### Finding the thickness of a film with (110) faces that gives LiGaAu (half-Heusler) a target mean nearest-neighbour distance

Using r2SCAN in the unnamed plane-wave code, we looked for the thickness of a film with (110) faces at which the mean nearest-neighbour distance of LiGaAu (half-Heusler) equals 2.5575 Å to within 0.0020 Å. The calculations can only be carried out at 6.4, 10.6, 14.9 and 19.1 Å, so the answer has to come from among these settings.

The first run, at 19.1 Å, gives 2.5743 Å.

Since the extreme setting we began with gave a value that was too high, the search could only proceed in one direction. Running 14.9 Å next gave 2.5703 Å.

The last step went the right way but not far enough, so the next run goes further, to 6.4 Å. It gives 2.5246 Å.

The target now lies between the results at 6.4 Å and 14.9 Å, so the next run is at 10.6 Å, between the two. It gives 2.5563 Å.

With that, the result sits within the tolerance of the target, and the search closes after four runs.